Calculations with PET-OMat-S in UPET are used to find the pressure that brings the change in volume per atom of Si3P4 (P6_3/m) to −2.4 % within 0.2 %. Only the following settings can be evaluated: 1, 2, 3 and 4 GPa.

A first calculation at 4 GPa yields −4.6 %. The opening run was placed at the end of the range and returned a value below the target. This leaves candidate settings on one side only. The run at 2 GPa follows and yields −2.4 %. This satisfies the tolerance, and the search is concluded.